# Finding the share of As replaced by Sb that gives GaIn3As3P (Pmm2) a wanted lattice parameter c

Using PET-OMAD-S in UPET, the lattice parameter c of GaIn3As3P (Pmm2) is calculated at several values of the share of As replaced by Sb until it comes to 6.28 Å, within 0.02 Å. The calculations are limited to 0, 33.3, 66.7 and 100 %, and no other settings are possible.

At 0 % the result is 5.94 Å. Next run: 33.3 %, which gives 6.06 Å. It was chosen because the first run used a setting at one end of the range and gave too low a value, so all remaining candidates lie on one side.

From the last two results, a straight line meets the target at roughly 94 %. The run at 100 %, the closest available, gives 6.28 Å. This is within the tolerance, so the search stops here.